The aim is the share of Sn replaced by Sb that brings the density of states near the Fermi level of SnO (P4/nmm) to 0.12 states/eV per atom within 0.01 states/eV per atom. The calculations use r2SCAN+D3(BJ) in VASP 6.6.1. Calculations are available only at 0, 6.25, 12.5 and 25 %.

Starting at 0 %, we obtain 0.04 states/eV per atom. Because the first run, at the end of the range, produced a value below the target, the search continued on the only side left. The run at 12.5 % gave 0.12 states/eV per atom. With this, the search for 0.12 states/eV per atom is complete after two runs.